## Which of the crystals that contain palladium has the wanted Debye temperature?

Here it is shown how one of 10 crystals that contain palladium can be found with a Debye temperature within 6.00 K of 410.66 K. Each calculation is made with MEAM in LAMMPS and covers a single candidate.

Before the search is started, the known values of volume per atom for the candidates are listed, taken from earlier calculations.

```
candidate   structure  volume per atom (Å³)
Co5Pd3             Pm                12.598
Cu2Pd5           C2/m                13.651
Cu4Pd            I4/m                11.951
NiPd             C2/m                13.079
Co5Pd          P4/mmm                11.727
FePd          WC type                13.653
Ni3Pd      Cu3Au type                12.104
V4Pd5          I4/mmm                14.438
Ni2Pd          I4/mmm                12.368
Ni3Pd            Pmmn                12.077
```

In earlier results for crystals that contain palladium, crystals with a larger volume per atom mostly showed a lower Debye temperature. Candidates are therefore picked with this trend in mind.

First, NiPd is calculated, and a value of 344.67 K is found. The value is too low. The next candidate is therefore Ni3Pd (Cu3Au type), whose volume per atom of 12.104 Å³ is smaller, and 413.02 K is found for it. The target, 410.66 K, is met within the tolerance, so the search ends with this crystal after two runs.